# How to search crystals of four elements for a target elastic constant C12

Among 11 crystals of four elements, we look for one whose elastic constant C12 comes to 25 GPa, allowing 3 GPa either way. We calculate the elastic constant C12 with PBEsol in VASP 6.6.1, one crystal at a time.

For each candidate, the mean nearest-neighbour distance is already known from earlier calculations. The table that follows lists them.

```
candidate    structure  mean nearest-neighbour distance (Å)
Al4Ga2As5P        P3m1                               2.4314
Li2MoGeO6          R-3                               1.9072
Al2GaIn2As5        R3m                               2.4882
BaSr2Ti3O9       P-3m1                               2.1182
Al3SbAsP          P3m1                               2.4499
TiSnPb2O6       P4/mmm                               2.1313
SrAlGeH           P3m1                               2.1217
K4SrSe2I2       P4/mmm                               3.1830
KSrIn3P4         P-43m                               2.7515
Na3CaYTe4        P-43m                               2.9945
Li4CuAuSb2         R3m                               2.7170
```

Among crystals of four elements, a larger mean nearest-neighbour distance mostly goes together with a lower elastic constant C12, as earlier results show. This gives us a useful hint for choosing the next candidate. We start with Al4Ga2As5P, whose elastic constant C12 comes out as 50 GPa. Since the value exceeds the target, the next candidate should have a larger mean nearest-neighbour distance. The calculation for KSrIn3P4, whose mean nearest-neighbour distance is 2.7515 Å, gives 30 GPa. The result is above the target. Moving to a larger mean nearest-neighbour distance leads to Na3CaYTe4, whose mean nearest-neighbour distance is 2.9945 Å. The calculation gives 23 GPa. This matches the target of 25 GPa, so this crystal is the one we were looking for. The search took three runs.